## Share of Ag replaced by Au needed for a target density in AgHgTeI (Pmma)

Goal: find the share of Ag replaced by Au at which AgHgTeI (Pmma) has a density of 8.4 g/cm³, within 0.1 g/cm³. We use PBEsol calculations in Quantum ESPRESSO. The data set covers 0, 25, 50, 75 and 100 % and no other settings.

The first run, at 75 %, gives 8.0 g/cm³.
This is below the target, and the direction is not yet known. The next run is at 100 % and gives 8.4 g/cm³.
This is within the tolerance. The search ends here.